**Pressure at which Sc2PBr (P4/mmm) attains the wanted density of states near the Fermi level**

For Sc2PBr (P4/mmm), the pressure giving a density of states near the Fermi level of 1.13 states/eV per atom within 0.01 states/eV per atom is located with PBEsol calculations in VASP. Runs are restricted to 0, 4, 8 and 12 GPa, and no other settings can be used.

At 0 GPa, a value of 1.16 states/eV per atom is obtained.

The opening run at the outermost setting gave too high a value. The search was accordingly continued on the only side left, with 4 GPa, for which 1.13 states/eV per atom was obtained.

The target of 1.13 states/eV per atom is thus met within the tolerance, and the search is concluded after two runs.